We sought which of 8 crystals with the cubic perovskite structure that contain chlorine has a band gap of 5.23 eV, within 0.10 eV, calculating the band gap one candidate at a time with r2SCAN in the unnamed plane-wave code.

Earlier calculations provide the volume per atom for every candidate, as summarized below.

| candidate | volume per atom (Å³) |
|---|---|
| NaCdCl3 | 27.59 |
| AgWCl3 | 21.94 |
| KSrCl3 | 35.81 |
| HfPdCl3 | 22.35 |
| NaSnCl3 | 33.79 |
| KZnCl3 | 23.53 |
| ZnTlCl3 | 23.63 |
| NaZnCl3 | 22.94 |

Earlier results for crystals with the cubic perovskite structure that contain chlorine show that those with a larger volume per atom mostly have a larger band gap. This guides the choice among the candidates.

1. We began with NaZnCl3, whose band gap comes out as 2.34 eV.
2. As the result is too low, KSrCl3 was taken next because of its larger volume per atom, 35.81 Å³, and it gives 5.19 eV.

This matches the target of 5.23 eV within the tolerance, so this crystal is the one in question.